This section determines, by PET-OMat-S calculations in UPET, the strain along [010] under uniaxial stress that brings the volume per atom of TaW4Mo3 (Cmmm) to 16.31 Å³ within 0.01 Å³. Only the settings -1, 0, +1 and +2 % can be computed.

At 0 % the calculation yields 16.25 Å³.

Present result: too low. Relevant relation: stretching a crystal usually gives it more volume. Next setting: +1 %. Result at +1 %: 16.31 Å³.

With this result the target of 16.31 Å³ is reached within the tolerance, and the search stops.